We looked among 15 films with (100) faces that contain oxygen for one whose electron affinity came to 5.52 eV, within 0.20 eV, calculating one candidate after another with PBE in the unnamed code. Below are the candidates together with their band gap, as found in earlier calculations.

```
candidate             crystal structure                    film  band gap (eV)
Sr3Ca3Ti6Se4O14(100)                  –  8 Å, Se at the surface           0.94
KLaHf2O6(100)                      Imm2                   5.9 Å           3.39
Li2GeO3(100)                     Cmc2_1                   4.8 Å           3.57
SnO2(100)                        rutile                  12.1 Å           1.30
Ta2O5(100)                         Cmmm                   7.7 Å           2.61
BaZrO3(100)                      I4/mcm                  11.9 Å           3.55
CdSO4(100)                       Pmn2_1                   9.9 Å           2.75
AlGaTeO6(100)                   P-42_1m                   6.9 Å           1.18
Na3BiO4(100)                      I-42m                   7.9 Å           0.67
TaVO5(100)                       Pmn2_1                   3.8 Å           2.23
ZrHfO4(100)                        P2_1                   5.1 Å           3.45
SnSiO4(100)                     P-42_1m                  11.3 Å           1.91
SiGeO4(100)                        Cmmm                  15.3 Å           2.52
Sr4As2O(100)                     I4/mmm                   4.9 Å           0.72
Sr2ZrHfO6(100)                     I4/m                   8.7 Å           3.60
```

For films with (100) faces that contain oxygen, earlier results suggested that a larger band gap usually meant a smaller electron affinity, so the search followed that lead.

The search began with CdSO4(100), which gave 4.84 eV.

With the result too low, the next pick was TaVO5(100), whose band gap was smaller at 2.23 eV. It gave 4.72 eV.

The value for TaVO5(100) ended up further from the target, so the band gap evidently did not settle everything. The search proceeded. Since the value was below the target, SnSiO4(100) was tried next, with a smaller band gap of 1.91 eV. The result was 5.50 eV.

That was close enough to 5.52 eV, so this crystal was the one the search had been looking for. It took three runs.